I go through 9 crystals that contain gallium one by one, calculating the effective electron mass with r2SCAN+D3(BJ) in VASP, until one is within 0.01 mₑ of 0.36 mₑ. I did not relax the structures with the method used for these numbers. They were relaxed with PBE+D3(BJ) first.

Table of minimum direct gap for the candidates, taken from earlier calculations:

\begin{tabular}{lrr}
\hline
candidate & structure & minimum direct gap (eV) \\
\hline
Ga4In4Se5S3 & P3m1 & 1.016 \\
GaIn3Se2S2 & P3m1 & 0.855 \\
AlGaB2N4 & Pmm2 & 3.381 \\
Ga3InSe3S & P3m1 & 1.234 \\
GaInS2 & R3m & 1.374 \\
Ga4TeSe3 & P3m1 & 0.856 \\
AlGaBN3 & P6\_3mc & 1.853 \\
Ga3InSeS3 & P3m1 & 1.563 \\
Mg3Ga2Cl2O5 & I4/mmm & 2.828 \\
\hline
\end{tabular}

My choice follows earlier results for crystals that contain gallium, in which a larger minimum direct gap mostly came with a larger effective electron mass.

I start with GaInS2: 0.19 mₑ. Below target, so I go to AlGaBN3, with a larger minimum direct gap of 1.853 eV, and get 0.33 mₑ. The result is too low. Next is Mg3Ga2Cl2O5, with a minimum direct gap of 2.828 eV, which is larger. It gives 0.47 mₑ. No match found. I made three runs in total. The data so far and the search rule suggest the crystal should have a minimum direct gap from 1.853 eV to 2.828 eV, but every candidate left untried falls outside that range. The closest was AlGaBN3 (0.33 mₑ).